# Finding the share of In replaced by Ti at which In2O3 (R-3c) reaches a target formation energy

The task is to find the share of In replaced by Ti at which In2O3 (R-3c) has a formation energy of −2.83 eV/atom, to within 0.07 eV/atom. Each run uses PBE in GPAW 26.7.0. Runs can only be done at 0, 25, 50, 75 and 100 %. Nothing in between is available.

A first run at 50 % gives a value of −2.11 eV/atom. The first value lies above the target. Which way to move is not yet known, so a second run follows at 25 %, with −1.83 eV/atom. The last step went the wrong way, so the next run is at 75 %, on the other side. It gives −2.45 eV/atom. The target is still ahead in the same direction. At 100 %, the result is −2.87 eV/atom. That is close enough to the target of −2.83 eV/atom, so the search stops here after four runs. Linear interpolation between the runs places an exact −2.83 eV/atom near 97.6 %.